Calculations with PET-OMAD-S in UPET are used to determine the biaxial strain in the (001) plane at which the density of MgAg (CsCl type) equals 6.163 g/cm³, within a tolerance of 0.008 g/cm³. Only the settings -1.5, 0, +1.5 and +3 % can be used in the calculations.

The first run, at 0 %, gives 6.217 g/cm³. Because the current value is too high and stretching a crystal usually lowers its density, the setting is moved accordingly. The run at +3 % gives 6.096 g/cm³. A linear estimate from the last two runs places the target near +1.3 %. We therefore run at +1.5 %, the closest setting available, and obtain 6.164 g/cm³. Since this is within the tolerance, the search is complete.

For reference, the following table summarises every run in the sequence in which it was performed.

| strain (%) | density (g/cm³) |
|---|---|
| 0 | 6.217 |
| 3 | 6.096 |
| 1.5 | 6.164 |